On the pressure needed for a given minimum direct gap in Ce3ZrO8 (C2/m)

Calculations with PBEsol in VASP are used to find at which pressure the minimum direct gap of Ce3ZrO8 (C2/m) comes to 2.09 eV, within 0.01 eV. Runs could be performed at 0, 5, 10 and 20 GPa and at no other settings.

A first calculation at 0 GPa gives 2.03 eV. With the first run placed at the extreme end of the range and its result too low, the search could only move in one direction. 10 GPa was therefore tried next, giving 2.15 eV. By a linear estimate from the last two runs, the target lies at about 5.0 GPa. At 5 GPa, the nearest setting available, the value is 2.09 eV. The result falls within the tolerance, which concluded the search.

For reference, the following table gathers every run described above in the sequence in which it was made.

| pressure (GPa) | minimum direct gap (eV) |
|---|---|
| 0 | 2.03 |
| 10 | 2.15 |
| 5 | 2.09 |